Finding the pressure at which NaAgHgO2 (I4mm) reaches a target volume per atom

The aim of this part is to find the pressure at which the volume per atom of NaAgHgO2 (I4mm) reaches 14.7 Å³, to within 0.1 Å³, using PBEsol calculations in VASP 6.6.1. Only the settings 0, 2.5, 5 and 7.5 GPa were available for the runs.

A first run was made at 0 GPa and gave 15.3 Å³. It is known that pressure lowers the volume per atom. As the current value was too high, this pointed towards 5 GPa, and that run returned 14.3 Å³. According to a straight line through the last two points, the target lies at about 3.0 GPa. The nearest setting that can be used is 2.5 GPa, which gives 14.7 Å³. This meets the target of 14.7 Å³ within the tolerance, which brought the search to an end.